**A search for a set shear modulus across crystals of space group C2/m**

We search 11 crystals of space group C2/m for a shear modulus of 199.2 GPa within 6.0 GPa, running PET-OMat-S in UPET 0.3.1 on one candidate after another. Earlier calculations supply the volume per atom for every candidate. The table collects these values.

```json
[
  {"candidate": "Pb5SeS4", "volume per atom (Å³)": 27.6},
  {"candidate": "Ga2Ru3Sb2", "volume per atom (Å³)": 19.1},
  {"candidate": "Na2TaNbP4", "volume per atom (Å³)": 19.5},
  {"candidate": "ZnFeB8", "volume per atom (Å³)": 8.2},
  {"candidate": "NiPd", "volume per atom (Å³)": 13.2},
  {"candidate": "NaLiNi2O4", "volume per atom (Å³)": 9.5},
  {"candidate": "FeMoB8", "volume per atom (Å³)": 7.9},
  {"candidate": "Al3In5P8", "volume per atom (Å³)": 20.0},
  {"candidate": "CoNi2Sn2S2", "volume per atom (Å³)": 16.3},
  {"candidate": "VGaO4", "volume per atom (Å³)": 11.9},
  {"candidate": "Hf2WMoN4", "volume per atom (Å³)": 11.0}
]
```

Earlier results for crystals of space group C2/m show that a larger volume per atom mostly goes with a lower shear modulus. This guides the choice of the next candidate. Starting with Ga2Ru3Sb2, we obtain 37.6 GPa. Too low. The next choice is FeMoB8, with a smaller volume per atom of 7.9 Å³, and it returns 199.5 GPa. This crystal meets the target of 199.2 GPa, so the search ends after two runs.